Finding the strain along the line at right angles to a shortest lattice vector under uniaxial stress at which PtSe2 (single layer) reaches a given minimum direct gap

We wish to determine the strain along the line at right angles to a shortest lattice vector under uniaxial stress for which PtSe2 (single layer) has a minimum direct gap of 1.152 eV, allowing a tolerance of 0.020 eV. Each trial is a calculation with GFN1-xTB, carried out in tblite. The search is restricted to the settings at which runs can be performed, namely 0, +1, +2 and +4 %.

The first run, at 0 %, gives 1.252 eV. The first run was made at the extreme setting, and the value obtained is too high. Only settings on one side remain, so +2 % is taken next. It gives 1.188 eV. A straight line through the last two runs reaches the target at about +3.1 %. The nearest available setting is +4 %, which gives 1.102 eV. Between the neighbouring settings +2 % and +4 % the result passes through the target value 1.152 eV, but neither setting brings it within the tolerance. The best available choice is +2 %, which gives 1.188 eV. A linear estimate between the two results places the target near +2.8 %.

All of the runs described so far are summarised below in the order of their execution.

| strain (%) | minimum direct gap (eV) |
|---|---|
| 0 | 1.252 |
| 2 | 1.188 |
| 4 | 1.102 |